Target: a mean nearest-neighbour distance of 2.5507 Å for HfSnSeS3 (single layer), within 0.0010 Å. Variable: strain along a shortest lattice vector under uniaxial stress. Method: PBEsol in VASP. The available settings are limited to -2, -1, 0, +1 and +2 %.

Starting at 0 %, the calculation gives 2.5641 Å. The last result was too high. Given that stretching a crystal usually moves its atoms apart, -2 % is chosen next. It yields 2.5506 Å. The target is 2.5507 Å, and this result is within tolerance. The search ends after two runs.